### Finding the strain along [001] under uniaxial stress that gives ReCl4 (P2/c) a target volume per atom

At which strain along [001] under uniaxial stress does the volume per atom of ReCl4 (P2/c) come to 23.907 Å³, within 0.020 Å³? To answer this, PBE+D3(BJ) calculations are run in VASP at several settings. Calculations are possible at -1, 0, +1 and +2 %. Settings in between these values are not covered.

The search starts at +2 %, where the result is 24.317 Å³. Because stretching a crystal usually gives it more volume, and the value so far is too high, the workflow moves to 0 %. This run gives 24.032 Å³. A straight line through the last two runs reaches the target at about -0.9 %. The nearest available setting is -1 %, which gives 23.905 Å³. That is close enough to the target of 23.907 Å³, and the search stops after three runs.